# Setting pressure to reach a chosen volume per atom in TaNb3N4 (R-3m)

At which pressure does the volume per atom of TaNb3N4 (R-3m) reach 10.753 Å³, within 0.010 Å³? This is determined here through PBE calculations in VASP. Calculations are available only at the following settings: 0, 2, 4 and 8 GPa.

The first run, at 0 GPa, gives 10.796 Å³. At this stage the result is too high. It is known that pressure lowers the volume per atom. The search therefore moves to 2 GPa, where the value is 10.727 Å³. No available setting meets the tolerance. The target of 10.753 Å³ lies between the results for 0 GPa and 2 GPa, which are neighbouring settings, yet neither result is close enough. The nearest is 2 GPa, with 10.727 Å³. Linear interpolation between the two results reaches the target at about 1.2 GPa.